## Picking a crystal with a given maximum zone-centre phonon frequency without LO shift from crystals of space group F-43m that contain oxygen

Using PET-OMat-S in UPET, we calculate the maximum zone-centre phonon frequency without LO shift of 12 crystals of space group F-43m that contain oxygen one by one until one comes within 10.0 cm⁻¹ of 829.6 cm⁻¹.

The table below lists the volume per atom for each candidate, as found in earlier calculations.

| candidate | volume per atom (Å³) |
|---|---|
| CsClO4 | 22.07 |
| RbClO4 | 19.92 |
| KEuHfMoO6 | 13.45 |
| KNbZnWO6 | 12.96 |
| LaTlCdMoO6 | 14.36 |
| KLaTaFeO6 | 12.41 |
| KClO4 | 18.61 |
| SrLaTlWO6 | 16.23 |
| ZrSiO4 | 23.76 |
| BaSrMgReO6 | 13.20 |
| SrZrTiPbO6 | 13.44 |
| KEuHfCrO6 | 12.64 |

Earlier results for crystals of space group F-43m that contain oxygen show that those with a larger volume per atom mostly have a higher maximum zone-centre phonon frequency without LO shift. We use that to pick the next candidate. The first candidate, SrZrTiPbO6, gives 805.3 cm⁻¹. The result is below the target, so we move to a larger volume per atom and try LaTlCdMoO6, at 14.36 Å³. It gives 797.4 cm⁻¹. The result for LaTlCdMoO6 went the wrong way, so the volume per atom alone does not decide it. We continue with the search. To bring the value up, we choose a crystal with a larger volume per atom, namely KClO4 (18.61 Å³). The result is 1016.1 cm⁻¹. A straight line through the last two results puts the target at a volume per atom of about 14.99 Å³. Of the candidates left, SrLaTlWO6 comes nearest (16.23 Å³), and it gives 824.2 cm⁻¹. This is close enough to the target of 829.6 cm⁻¹, so the search ends with this crystal after four runs.